## Selecting a crystal by its volume per atom from among crystals of two elements

Calculations with PBE in VASP 6.6.1 are used to identify which of 11 crystals of two elements has a volume per atom of 30.55 Å³, to within 0.70 Å³. They are done one candidate at a time. The mean atomic mass is already known for each candidate and is listed below.

| candidate | structure | mean atomic mass (u) |
|---|---|---|
| Ba2Al | cubic Laves | 100.5 |
| GaSb5 | P6/mmm | 113.1 |
| Cd2S | P6/mmm | 85.6 |
| AlRu2 | rutile | 76.4 |
| La3B2 | Pm-3m | 87.7 |
| Mo3H | P6/mmm | 72.2 |
| Hf2F3 | P-3m1 | 82.8 |
| Li2H | Fdd2 | 5.0 |
| Al2As5 | C2/m | 61.2 |
| TaAl5 | P6/mmm | 52.6 |
| GeN | Fd-3m | 43.3 |

The choice is guided by earlier results for crystals of two elements, which show that those with a higher mean atomic mass mostly have a larger volume per atom.

Starting with Mo3H, the volume per atom is found to be 15.21 Å³. The result falls short of the target. The next candidate therefore has a higher mean atomic mass: GaSb5 (113.1 u), which gives 30.79 Å³. This crystal is therefore the one that was sought, and the search ends here.